I looked for the biaxial strain in the (0001) plane at which Nb3CoS6 (P6_322) has a mean nearest-neighbour distance of 2.316 Å, allowing 0.002 Å either way, using PBEsol in VASP. As it stands, we can compute results at -3, -1.5, 0, +1.5 and +3 % and at no other settings.

The starting point was 0 %, where the result was 2.330 Å. With the result too high, I relied on the fact that stretching a crystal usually moves its atoms apart. That points towards -1.5 %, which gave 2.317 Å. As this is within the tolerance, no further runs were needed. The search took two runs in total.